## Biaxial strain in the (001) plane needed for a given band gap in InSe (C2/m)

Target: a band gap of 1.609 eV ± 0.020 eV for InSe (C2/m). Setting varied: biaxial strain in the (001) plane. Method: TASK, run in GPAW 26.7.0. Before these calculations, each structure was relaxed with PBE+D3(BJ). Only the settings -1.5, -1, -0.5 and 0 % are available for runs.

Starting at 0 %, the result is 1.331 eV. With the first run at the edge of the range already too low, the remaining candidates all lie on one side. The next is −0.5 %, with 1.435 eV. The last two runs give a linear estimate of about −1.34 %. At −1.5 %, the nearest available setting, the result is 1.658 eV. With the target between the results at −1.5 % and −0.5 %, the next setting is −1 %, giving 1.544 eV. The search ends without a match. Between −1.5 % and −1 % the result passes through 1.609 eV, but neither run falls within the tolerance. −1.5 % comes closest with 1.658 eV, and a straight line between the two results suggests about −1.29 %.